## Adjusting strain along [11-20] under uniaxial stress to obtain a given volume per atom for GaAlN2 (P3m1)

Calculations with LDA, run in GPAW 26.7.0, are used to locate the strain along [11-20] under uniaxial stress at which the volume per atom of GaAlN2 (P3m1) comes to 10.954 Å³, with a tolerance of 0.008 Å³. Calculations are available at -1, 0, +1 and +2 % and at no other settings.

At 0 %, the starting point, the result is 10.899 Å³.

With the current result too low, the next step follows from the fact that stretching a crystal usually gives it more volume. That step is +2 %, and its value is 10.997 Å³.

According to a straight line through the two most recent results, the target lies at about +1.1 %. Since the nearest setting available is +1 %, the next run is made there and gives 10.949 Å³.

Here the result agrees with the target of 10.954 Å³ to within the tolerance, and the search closes after three runs.

For reference, the table below lists every run in the sequence in which it was made.

| strain (%) | volume per atom (Å³) |
|---|---|
| 0 | 10.899 |
| 2 | 10.997 |
| 1 | 10.949 |